This section searches 11 crystals that contain selenium for one with an elastic constant C13 of 26 GPa, within 1 GPa, calculating one candidate at a time with MACE-MPA-0 in MACE.

Listed below is the volume per atom for each candidate, as found in earlier calculations.

| candidate | volume per atom (Å³) |
|---|---|
| HgCdSe2 (P4/mmm) | 24.2 |
| AlInSe3 (R3c) | 23.4 |
| Cs2Cd3SeN2 (P6/mmm) | 36.0 |
| ZnPbSeS (P3m1) | 28.4 |
| Cd6TeSe2S3 (P3m1) | 29.2 |
| Zn3Cd2Te3Se2 (R3m) | 29.9 |
| Cs2Zn3SeN2 (P6/mmm) | 29.9 |
| CoPb2TeSe2 (P3m1) | 25.2 |
| Sn2SeO3 (R-3m) | 17.6 |
| BeCd5Se3S3 (P3m1) | 26.0 |
| Mg2Mn3AlSe8 (R-3m) | 23.1 |

In earlier results for crystals that contain selenium, those with a larger volume per atom were mostly the ones with a lower elastic constant C13. This is used to pick the next candidate.

Starting with Cd6TeSe2S3, the calculation gives 29 GPa. Too high. Moving to a larger volume per atom, the next choice is Zn3Cd2Te3Se2 (29.9 Å³), which yields 26 GPa. This is the crystal that was looked for, and the search ends here.